We have been working through 10 crystals of four elements to find one with a band gap of 1.8 eV, within 0.1 eV, by calculating the band gap of each candidate in turn with HSE03 in VASP 6.6.1. All calculations start from structures that had previously been relaxed with PBEsol.

Below, each candidate appears with its mean atomic mass, which was available from the outset.

| candidate | structure | mean atomic mass (u) |
|---|---|---|
| MgTeH2O5 | C2/c | 25.99 |
| Cs3KPb2O6 | Pm | 79.02 |
| RbPb2AsBr2 | P-6m2 | 122.43 |
| K3Mo2IO7 | P6_3/mmc | 42.16 |
| GaInCdO4 | R3m | 51.56 |
| Na2TeBr3Cl3 | R3m | 57.74 |
| In7SbAs5P | R3m | 95.08 |
| Zn2Cd4Se3S3 | Pm | 76.12 |
| LuYPt2Sb2 | P-4m2 | 149.59 |
| YScSi2O7 | C2/m | 27.46 |

The selection was guided by the trend seen earlier for crystals of four elements, in which a higher mean atomic mass mostly comes with a smaller band gap.

Our starting point was RbPb2AsBr2, for which the calculation gave 0.4 eV.

This is too low, so we turned next to a crystal with a lower mean atomic mass, namely In7SbAs5P, whose mean atomic mass is 95.08 u. It gave 0.0 eV.

Against our expectation, In7SbAs5P took us further from the target, which shows that the mean atomic mass is not the only factor involved. The search went on nonetheless. With the value below the target, we moved to Na2TeBr3Cl3, whose mean atomic mass of 57.74 u is lower, and found 2.6 eV.

Following a straight line through the previous two results, we looked for a mean atomic mass near 69.23 u. The best match left was Zn2Cd4Se3S3, with 76.12 u, and it gave 1.7 eV.

The search therefore stopped with this crystal as the one being looked for.